This section determines, by G0W0@PBE calculations in VASP, the biaxial strain in the (0001) plane that brings the band gap of ZrHf2S6 (R-3) to 1.717 eV with a tolerance of 0.010 eV. The geometries used here are not relaxed with the same method as the properties. They come from an earlier relaxation with PBE+D3(BJ). The available runs are restricted to -1, 0, +1 and +2 %.

Starting at 0 % yields 1.566 eV. That is too low, but which way to go is not yet known from one run. A trial at +1 % gives 1.645 eV. On a linear estimate from the two most recent runs, the target lies near +1.9 %. A run at +2 %, the nearest available setting, gives 1.720 eV. The result is within tolerance, which concludes the search.